### Searching crystals of space group I-42m for a wanted formation energy

This search covers 9 crystals of space group I-42m. The target is a formation energy of -1.42 eV/atom, within 0.09 eV/atom. We run PBEsol in Quantum ESPRESSO for one candidate at a time.

Earlier calculations provide one more number per candidate, the mean nearest-neighbour distance. See the table.

| candidate | mean nearest-neighbour distance (Å) |
|---|---|
| W3P | 2.46 |
| ZnAu2GeS4 | 2.33 |
| Al3InP4 | 2.39 |
| MgZn3Se4 | 2.45 |
| ZrNb2GeO8 | 1.93 |
| LaYGa2O6 | 2.04 |
| Cu2HgCl4 | 2.32 |
| MnFeCo6Ni6Pt2 | 2.48 |
| Ag2HgSnSe4 | 2.59 |

This rule holds for crystals of space group I-42m in earlier results: if the mean nearest-neighbour distance is larger, the formation energy is mostly higher too. It guides the search.

The first candidate is ZnAu2GeS4. The calculation gives -0.23 eV/atom. This is too high. So we pick a crystal with a smaller mean nearest-neighbour distance: LaYGa2O6, with 2.04 Å. It gives -2.74 eV/atom. Too low. We move to a larger mean nearest-neighbour distance and choose Cu2HgCl4, whose mean nearest-neighbour distance is 2.32 Å. The result is -0.52 eV/atom. We made three runs toward the target of -1.42 eV/atom. None of them found the wanted crystal. By the search rule and these results, its mean nearest-neighbour distance should be between 2.04 Å and 2.32 Å. There is no untried candidate in this range. The closest was Cu2HgCl4, with -0.52 eV/atom.